Which of 11 crystals of space group R3m that contain selenium has a formation energy of −0.49 eV/atom, within 0.04 eV/atom, is determined by calculating the formation energy for one candidate at a time with r2SCAN in the unnamed plane-wave code. The table below lists the known mean atomic mass of each candidate.

```
candidate,mean atomic mass (u)
ScInSe2,79.4
ZnCdSeS,72.2
Al4CoAs4Se,54.6
CdPb3Te2Se2,143.4
MgPb3Te2Se2,132.4
ScAgSeS,66.0
SnPb3Te2Se2,144.2
Mg4CdSe2S3,46.4
Hf4SeS7,84.8
MgZn4SeS4,49.3
In4CdAs4Se,95.0
```

For crystals of space group R3m that contain selenium, earlier results indicate that the formation energy is mostly higher where the mean atomic mass is higher. Candidates are chosen accordingly.

Calculation of the first candidate, Al4CoAs4Se, yields −0.55 eV/atom. A higher mean atomic mass is sought because the last value is too low. The candidate ZnCdSeS (72.2 u) is taken and gives −0.80 eV/atom. For ZnCdSeS, the result departs from the target, against the expected tendency. This shows that more than the mean atomic mass is involved. The search proceeds. As the last value lies below the target, In4CdAs4Se, with a higher mean atomic mass of 95.0 u, follows. It yields −0.46 eV/atom. The crystal sought is thereby found, and no further candidates are examined.